Question: at which pressure does the band gap of H2SeO3 (P1) reach 4.548 eV, within 0.020 eV? Calculations with r2SCAN+D3(BJ) in GPAW answer it. Runs are available only at 0, 2, 4 and 6 GPa.

Starting at 0 GPa gives 4.843 eV. The first run used the setting at the end of the range, and its value was too high. Only settings on one side remain. The next run uses 4 GPa and gives 4.559 eV. This is within the tolerance. The search ends.